The aim is to find which of 13 films that contain tantalum has a surface energy of 1.15 J/m², to within 0.07 J/m². The surface energy is calculated for one candidate at a time with SevenNet-0 in SevenNet 0.13.0. The candidates and their mean nearest-neighbour distance, as obtained in earlier calculations, are tabulated below.

\begin{tabular}{lrrr}
\hline
candidate & crystal structure & film & mean nearest-neighbour distance (Å) \\
\hline
Ta2NbC3(001) & I4/mmm & 6.7 Å & 2.18 \\
Ta2NbN3(10-10) & P-62m & 18.0 Å & 2.09 \\
NaTaN2(11-20) & R-3m & 9.3 Å & 2.10 \\
TaMo(100) & Cmmm & 11.2 Å & 2.71 \\
TaNbTc2(110) & Heusler & 4.5 Å & 2.56 \\
BaTaSbO6(11-20) & P312 & 5.4 Å & 1.99 \\
TaSi2(0001) & P6\_222 & 11.0 Å & 2.57 \\
ScTaCo2(110) & P4/mmm & 6.5 Å & 2.56 \\
TaW2N3(10-10) & P-62c & 8.7 Å & 2.08 \\
Ta2AlGa(110) & Pmmm & 7.0 Å & 2.75 \\
Ta6Nb(10-10) & R-3 & 10.6 Å & 2.76 \\
Ta3WMo2(101) & P4/mmm & 9.1 Å & 2.71 \\
TaAlO4(010) & Pbcn & 16.9 Å & 1.87 \\
\hline
\end{tabular}

The choice is guided by earlier results for films that contain tantalum, in which a larger mean nearest-neighbour distance usually accompanies a higher surface energy.

TaMo(100) is taken first, and its surface energy is 2.78 J/m².

This is too high, so a crystal with a smaller mean nearest-neighbour distance comes next: TaAlO4(010), whose mean nearest-neighbour distance is 1.87 Å. It gives 1.13 J/m².

With this the search is complete after two runs: this is the crystal required.